Our question: among 13 crystals that contain sodium, which one has a bulk modulus of 24.8 GPa, to within 2.0 GPa? Each candidate is calculated separately with PET-MAD-S 1.6 in UPET 0.3.1. From earlier calculations, we already know the volume per atom of each candidate. They are listed here.

```
candidate     structure  volume per atom (Å³)
NaBr          rock salt                 26.33
NaH           rock salt                 13.69
NaSc2AgSe4       P4/mmm                 21.53
Na2WSe4          spinel                 27.82
Na2VBiO6             R3                 12.70
Na2HF            P4/mmm                 12.58
NaCuICl          P4/mmm                 23.95
Na4Ag4Te2SeS       I4mm                 23.25
Na3Li3Bi2          P3m1                 26.02
Na8Li3InPb4       P-6m2                 28.60
Na3ICl2           P-3m1                 25.49
K2Na2Pb2PN3        Fmm2                 23.13
NaBr           P6_3/mmc                 32.21
```

For crystals that contain sodium, earlier results suggest that a larger volume per atom usually goes with a lower bulk modulus. This helps us decide which candidate to try.

1. The first candidate is Na4Ag4Te2SeS, and its bulk modulus comes out as 35.9 GPa.
2. The result is above the target. Following the rule of thumb, we move to a larger volume per atom and choose NaBr (rock salt) (26.33 Å³), which gives 22.4 GPa.
3. A linear estimate from the last two results suggests a volume per atom of about 25.78 Å³. Among the crystals still left, Na3Li3Bi2 is nearest, at 26.02 Å³. Its result is 19.0 GPa.
4. With Na3Li3Bi2, the search moved away from the target despite the rule of thumb. The volume per atom does not decide everything, and we continue. Since the value falls short, we look for a smaller volume per atom. NaCuICl has 23.95 Å³, and its result is 35.4 GPa.
5. If the volume per atom and the result were linked by a straight line, the target would sit at about 25.29 Å³. We choose Na3ICl2, whose volume per atom of 25.49 Å³ is closest, and get 24.1 GPa.

This lies within the tolerance, so the search ends with this crystal.